## The defect formation energy of point defects in crystals that contain germanium and the search for a match

The search covers 14 point defects in crystals that contain germanium. The goal is a defect formation energy of 2.5 eV, within 0.1 eV. One by one, candidates get a PBEsol calculation in GPAW 26.7.0.

Earlier calculations give the maximum shift of a host atom of each candidate. The table lists them.

```
candidate   crystal structure                                                defect  max. shift of a host atom (Å)
Ge7C                     C2/m                      C interstitial, cell of 33 atoms                           0.70
Si3GeSn2C4                R3m             C vacancy (site 2 of 4), cell of 29 atoms                           0.20
Si2Ge3                   R-3m                     Si interstitial, cell of 31 atoms                           1.56
Si6Ge7Sn                   R3            Si vacancy (site 1 of 2), cell of 27 atoms                           0.58
Si7Ge                    Amm2                      H interstitial, cell of 33 atoms                           0.45
Si5Ge7                     R3            Si vacancy (site 5 of 5), cell of 23 atoms                           0.51
MnGeP2Se6                   –                   Se vacancy, sheet, cell of 29 atoms                           0.41
SiGe3                    P3m1     Si-on-Ge antisite (site 3 of 6), cell of 32 atoms                           0.04
Si5Ge3                     Cm            Ge vacancy (site 1 of 3), cell of 31 atoms                           2.29
GeS                       R3m                          Ge vacancy, cell of 31 atoms                           0.11
Si4Ge3Sn                 Pmm2            Ge vacancy (site 1 of 2), cell of 31 atoms                           2.33
SiGeO4                P-42_1m   O vacancy (next to 2 Ge and 1 Si), cell of 23 atoms                           0.61
SiGe2Sn                   R3m  Ge vacancy (next to 1 Si and 3 Sn), cell of 27 atoms                           0.53
Ge6TeSe5                   Cm            Ge vacancy (site 4 of 4), cell of 35 atoms                           0.16
```

For point defects in crystals that contain germanium, earlier results point one way. When the maximum shift of a host atom is larger, the defect formation energy is mostly higher too. That helps decide which candidate to try.

First up is the Si-on-Ge antisite in SiGe3, with a defect formation energy of 0.0 eV. The result is below the target. We turn to a crystal with a larger maximum shift of a host atom: the C interstitial in Ge7C, at 0.70 Å. Its result is 2.8 eV. A straight line through the last two results puts the target at a maximum shift of a host atom of about 0.63 Å. Of the crystals left, the O vacancy in SiGeO4 comes closest, at 0.61 Å. It gives 4.8 eV. The result for the O vacancy in SiGeO4 moved away from the target, against the rule of thumb. So the maximum shift of a host atom is not all that counts. The search goes on. To bring the value down, we need a smaller maximum shift of a host atom. The Ge vacancy in GeS has 0.11 Å and gives 0.6 eV. A linear estimate points to a maximum shift of a host atom near 0.34 Å. The nearest remaining candidate is the Se vacancy in MnGeP2Se6, with 0.41 Å. Its result is 0.6 eV. To bring the value up, we need a larger maximum shift of a host atom. The Si vacancy in Si6Ge7Sn has 0.58 Å and gives 2.5 eV. This is the crystal the search was looking for.